## A target formation energy among crystals that contain barium

Among 12 crystals that contain barium, we seek one with a formation energy of -1.1352 eV/atom, allowing a deviation of 0.0900 eV/atom. Each candidate is calculated separately with PBEsol, using VASP 6.6.1. Each candidate's mean atomic mass was already known, and these values are collected below.

```
candidate	structure	mean atomic mass (u)
BaNaCeAsO6	F-43m	47.1
BaTi3Pb2O9	Cmmm	56.0
Ba2HfPbO6	I4/m	75.6
BaSrBiSb5	P4/mmm	130.3
BaSr3Sn4O12	Pmm2	53.4
Ba4Zr2HfTiO12	I4/mmm	57.5
Ba2SrPb3O9	Cmmm	75.2
BaZnF4	Cmc2_1	46.5
BaSrHf2O6	Pmm2	67.8
BaSnPCl	R3m	80.6
BaSrPt2O6	P-6m2	71.1
BaSrPb2O6	Imm2	73.5
```

The choice of candidates followed a trend seen in earlier results for crystals that contain barium, where a higher mean atomic mass mostly comes with a higher formation energy. The search starts with BaSrPb2O6, whose formation energy comes out at -1.8019 eV/atom. The value falls short, so Ba2HfPbO6 is calculated next, as its mean atomic mass of 75.6 u is higher. This gives -2.6732 eV/atom. With Ba2HfPbO6, the result moved the wrong way despite the rule of thumb, so other factors besides the mean atomic mass play a part. The search is continued. To bring the value up, the search turns to BaSrBiSb5, which has a higher mean atomic mass of 130.3 u. Its result is -0.4599 eV/atom. Being above the target, this calls for a lower mean atomic mass. The next candidate is therefore BaSnPCl, whose mean atomic mass of 80.6 u leads to -1.1477 eV/atom. With this the search ended, since this crystal meets the target of -1.1352 eV/atom, after four runs in total.